Calculations with PBEsol, performed in VASP, are used to locate the pressure at which BaS (rock salt) has a density of 4.49 g/cm³, within 0.01 g/cm³. Within this study, a crystal can be computed at 0, 0.5, 1 and 1.5 GPa only.

At 1.5 GPa, the starting point, the calculation returns 4.57 g/cm³. It is well established that pressure raises the density. As the current result was too high, the setting 0.5 GPa was the sensible next choice, and it returned 4.48 g/cm³. With this result inside the tolerance, the search is complete after two runs.